The following question is considered: at which share of Sb replaced by Bi is a lattice parameter a of 7.896 Å obtained for Mg3Sb2 (P-3m1), within 0.009 Å? It is answered by calculations with PBEsol in VASP. The settings open to calculation are restricted to 0, 25, 50, 75 and 100 %.

A value of 8.000 Å results from the first run, at 75 %. This exceeds the target, but one run alone does not reveal how the value responds to the setting. A second run at 50 % gives 7.961 Å.

A straight line drawn through the last two points meets the target at about 8 %. The next run is carried out at the nearest available setting, 0 %, with the result 7.878 Å. The target lies between the results at 0 % and 50 %, so the next run is made at 25 %, between the two. It gives 7.923 Å. The search ends without a setting that satisfies the tolerance. The target of 7.896 Å is enclosed by the results for 0 % and 25 %, two neighbouring settings, and the smaller deviation is found at 0 %, where the value is 7.878 Å. Linear interpolation places the target at about 10 %.